To find the strain along a shortest lattice vector under uniaxial stress at which MoS2 (single layer) has a band gap of 1.403 eV (within 0.020 eV), I did a series of PBE runs with GPAW. Bear in mind that the only settings available for runs are -1.5, 0, +1.5 and +3 %.

I started at 0 %, which gave 1.653 eV. That is above the target. To see which way the value moves, a second run was needed, and at -1.5 % it gave 1.734 eV.

The result got worse rather than better, so I tried the opposite direction with a run at +3 %, which gave 1.395 eV. That falls within the tolerance, so no further runs were needed. Exactly 1.403 eV would, by interpolation between the runs, correspond to about +2.91 %.